We asked at which biaxial strain in the (11-20) plane the maximum zone-centre phonon frequency without LO shift of SiGe4Sn (P3m1) reaches 377 cm⁻¹, to within 1 cm⁻¹, and answered this with PBE calculations in the unnamed code. The setting can take only the values -2.25, -1.5, -0.75 and 0 %, and no other values were available for the calculations.

A first run at 0 % gives 365 cm⁻¹. Because the first run was made at an extreme setting and its value came out too low, the search can move in one direction only. With -1.5 %, the result is 374 cm⁻¹.

A straight line through the last two runs reaches the target at about -2.00 %. The nearest available setting is -2.25 %, which gives 377 cm⁻¹. The result falls within the tolerance, which completes the search after three runs.

To make the procedure easier to follow, the runs described above are listed here in the order they were made.

| strain (%) | max. phonon at Γ, no LO shift (cm⁻¹) |
|---|---|
| 0 | 365 |
| -1.5 | 374 |
| -2.25 | 377 |